**Which of the crystals of three elements comes closest to the wanted bulk modulus**

Candidates from a set of 12 crystals of three elements are calculated in turn, with SevenNet-l3i5 in SevenNet 0.13.0, until one has a bulk modulus within 4 GPa of 92 GPa. The table lists the volume per atom of each candidate, taken from earlier calculations.

| candidate | volume per atom (Å³) |
|---|---|
| ZnCuS2 (P3m1) | 19.00 |
| Zn2SeS (P4/mmm) | 18.08 |
| GaBiO3 (P6_3/mmc) | 13.87 |
| ThNi2P2 (P4/nmm) | 15.19 |
| Si4GeSn (Imm2) | 23.20 |
| Mn3Fe3Ge2 (R-3m) | 11.85 |
| TiAlP2 (P-4m2) | 21.65 |
| HfSnO4 (C2/m) | 14.20 |
| YNiRh4 (Cmmm) | 16.63 |
| Cu8Sb3As (P4mm) | 15.98 |
| Sc3In5N8 (P-42m) | 15.47 |
| Zn2CuO3 (I4/mmm) | 9.89 |

Earlier results for crystals of three elements show that those with a larger volume per atom mostly have a lower bulk modulus. This guides the choice. Starting with Si4GeSn, the result is 66 GPa. This is too low, so a crystal with a smaller volume per atom is next: TiAlP2, with 21.65 Å³. It gives 91 GPa. The search is complete. This crystal is the one that was looked for.